The aim is to find the pressure that brings the lattice parameter c of MnCrO4 (Cmmm) to 2.8374 Å, with a tolerance of 0.0020 Å. Runs were done with PBEsol in VASP. Runs can only be performed at the following settings: 0, 5, 10 and 15 GPa.

A first calculation was made at 15 GPa, giving 2.8120 Å. The value so far is too low. Since pressure usually shortens the lattice parameters, the next run uses 10 GPa, which gives 2.8247 Å. A linear estimate from the last two runs puts the target at about 5.0 GPa. The closest setting available, 5 GPa, was used and gives 2.8381 Å. This falls within the tolerance, so the search is complete after three runs.

The runs are summarized in the following table, in chronological order.

```
pressure (GPa)   c (Å)
15              2.8120
10              2.8247
5               2.8381
```